## Crystals of space group P1 screened for a prescribed formation energy

A formation energy of -0.2404 eV/atom, within 0.0200 eV/atom, is the target of this search among 9 crystals of space group P1. For each candidate, the formation energy is obtained from a separate r2SCAN calculation in GPAW 26.7.0. The candidates are listed below together with their mean atomic mass, which is known beforehand.

| candidate | mean atomic mass (u) |
|---|---|
| Zn4SiGeSn2N8 | 44.5 |
| AlGa2InSb4 | 96.0 |
| In2CdSe3S | 87.3 |
| Zn2Si2SbAsP2 | 55.7 |
| Zn2Sn2SbAsP2 | 78.4 |
| Zn2Ge2SbAsP2 | 66.8 |
| MgZn3Si2Ge2N8 | 33.4 |
| TaNb2W3 | 153.0 |
| Al3In5N8 | 47.9 |

Candidates are selected using a trend found in earlier results for crystals of space group P1: those with a higher mean atomic mass mostly have a higher formation energy. For TaNb2W3, the first candidate, the calculated formation energy is -0.0694 eV/atom. This result is above the target, so a crystal with a lower mean atomic mass is taken next: AlGa2InSb4, whose mean atomic mass is 96.0 u. It gives -0.2422 eV/atom. The search ends here, since this crystal reaches the target of -0.2404 eV/atom within the tolerance after two runs.